Target: a density of 6.534 g/cm³ within 0.020 g/cm³ for Ba2LaCu3O7 (Pmmm). Variable: biaxial strain in the (001) plane. Calculations: PBEsol, VASP. Only the settings -3, -1.5, 0, +1.5 and +3 % are available for calculation.

The first run is at 0 % and gives 6.787 g/cm³. It is known that stretching a crystal usually lowers its density. With the value too high, the search moves to +1.5 %, which gives 6.665 g/cm³.

By a straight line through the last two points, the target lies at about +3.1 %. Next run at +3 %, the nearest possible setting, gives 6.542 g/cm³. That meets the target of 6.534 g/cm³ within the tolerance, so no further run is needed.